At what biaxial strain in the (001) plane does the density of PbF2 (fluorite) reach 7.32 g/cm³ within 0.02 g/cm³? Runs with vdW-DF in SIESTA settle this. Calculations are available only at -2.4, -1.2, 0, +1.2 and +2.4 %, so the answer must be chosen from these settings.

The first run, at +2.4 %, gives 7.07 g/cm³. The value so far is too low. Since stretching a crystal usually lowers its density, the next run uses 0 %, which gives 7.24 g/cm³. From a linear estimate based on the last two runs, the target should lie near -1.1 %. The run at -1.2 %, the nearest available setting, gives 7.33 g/cm³. This agrees with the target of 7.32 g/cm³ within the tolerance, so the search ends after three runs.